The question addressed was at which biaxial strain in its plane the band gap of ZrHfS4 (single layer) attains 1.73 eV, within 0.02 eV. It was answered by MS2 calculations performed with GPAW. All structures had been relaxed previously, using r2SCAN. The accessible settings are restricted to 0, +1.5, +3 and +6 %, and no runs are possible at any other value.

At 0 %, a value of 1.57 eV was obtained in the first run. A value below the target was obtained in the first run, which used a setting at one end of the range. The search is therefore continued on the one remaining side, with +3 %. The result is 1.88 eV.

Drawing a straight line through the last two points yields about +1.5 % for the target. The next run was therefore performed at +1.5 %, giving 1.73 eV. This lies within the tolerance, and the search is ended.